To find a crystal among 12 crystals of four elements whose band gap equals 1.23 eV within 0.10 eV, we calculated the band gap candidate by candidate using RPBE+D3 in GPAW 26.7.0. The crystal structures used in these calculations had been relaxed beforehand with PBE. The table below gives the known mean atomic mass for every candidate.

| candidate | structure | mean atomic mass (u) |
|---|---|---|
| Mg2SiGeO6 | R3 | 25 |
| Al5InAs3N3 | P3m1 | 43 |
| MgHgTeSe | Pmm2 | 108 |
| MgCuPI | P4/mmm | 61 |
| Ga2InAsN2 | I-4m2 | 60 |
| K4BeAsP | R3m | 39 |
| Al3Ga3Sb2As4 | Cm | 69 |
| LiMg6GaO8 | P4/mmm | 22 |
| MgZnCdTe3 | P3m1 | 97 |
| Al6GaBN8 | Cm | 22 |
| Ga2SbAsN2 | I-4m2 | 61 |
| Na3LiC2O6 | Cm | 16 |

Among crystals of four elements, earlier results indicate that a higher mean atomic mass is mostly accompanied by a smaller band gap. This relation was used to select the next candidate.

The first candidate, Al3Ga3Sb2As4, gives a band gap of 0.58 eV.

As the value lies below the target, the search continued with Ga2InAsN2, which has a lower mean atomic mass of 60 u and gives 0.00 eV.

The value for Ga2InAsN2 departs further from the target, against the expected trend, so the mean atomic mass evidently does not determine the outcome on its own. We nevertheless continued the search. As the value lies below the target, the search continued with K4BeAsP, which has a lower mean atomic mass of 39 u and gives 1.18 eV.

This candidate is accordingly the crystal in question, which brought the search to an end.